Adjusting the biaxial strain in the (010) plane to reach a target volume per atom in Si2GeSnO8 (Pm)

The task is to find the biaxial strain in the (010) plane at which Si2GeSnO8 (Pm) has a volume per atom of 9.314 Å³, within 0.020 Å³. For this, calculations are made with SevenNet-0 in SevenNet 0.13.0. Runs are restricted to a fixed set of settings, namely -2, -1, 0, +1 and +2 %.

First, the calculation is run at 0 %, giving 9.535 Å³. A value that is too high has been obtained. As stretching a crystal usually gives it more volume, the next run is made at -1 %. This run yields 9.415 Å³. By a linear estimate through the last two points, about -1.8 % would be needed. The run is therefore made at -2 %, the nearest available setting, and gives 9.300 Å³. The target is therefore met within the tolerance, and the search ends here after three runs.